I am searching 11 crystals of space group P3m1 for a maximum zone-centre phonon frequency without LO shift of 718 cm⁻¹, within 20 cm⁻¹, calculating one candidate at a time with PET-OMat-S in UPET. I collected the bulk modulus of the candidates from earlier calculations:

<table>
<tr><th>candidate</th><th>bulk modulus (GPa)</th></tr>
<tr><td>Mg5HgTe4Se2</td><td>36.7</td></tr>
<tr><td>Nb2Fe8WMo</td><td>156.5</td></tr>
<tr><td>V4WCN4</td><td>335.1</td></tr>
<tr><td>Zn2HgTe2Se</td><td>40.6</td></tr>
<tr><td>Ti2AlW2C3</td><td>209.3</td></tr>
<tr><td>Co6Ni2SiGe3</td><td>189.5</td></tr>
<tr><td>CdSnPbS3</td><td>57.3</td></tr>
<tr><td>Al4GaInN6</td><td>171.3</td></tr>
<tr><td>Zn4TeSeS2</td><td>56.0</td></tr>
<tr><td>MgCdCu2O4</td><td>111.3</td></tr>
<tr><td>Zn3Cd3SeS5</td><td>56.9</td></tr>
</table>

Among crystals of space group P3m1, a higher bulk modulus has mostly gone with a higher maximum zone-centre phonon frequency without LO shift in earlier results, so I let that guide the choice.

The first candidate is Zn4TeSeS2, and its maximum zone-centre phonon frequency without LO shift comes out as 309 cm⁻¹.

That is too low, so next is a crystal with a higher bulk modulus: Ti2AlW2C3, at 209.3 GPa. It gives 694 cm⁻¹.

Below target. Next candidate: V4WCN4, bulk modulus 335.1 GPa, which is higher. It gives 711 cm⁻¹.

That matches 718 cm⁻¹ within tolerance, so I have my crystal.